Sought: the biaxial strain in the (0001) plane at which the band gap of Si4SnC5 (P3m1) reaches 1.62 eV, within 0.01 eV. This is answered by calculations with HSE06@PBE in GPAW 26.7.0. The geometries used here come from an earlier relaxation with PBEsol. Runs are restricted to the settings -0.75, 0, +0.75 and +1.5 %.

First, +0.75 % is tried, giving 1.79 eV.

This is too high. With one run, the direction is not yet known, so a second run is made at +1.5 %, giving 1.86 eV.

A straight line through the two latest results meets the target at about -1.07 %. The setting -0.75 % is taken as nearest and gives 1.62 eV.

The target is reached within the tolerance, and the search is stopped.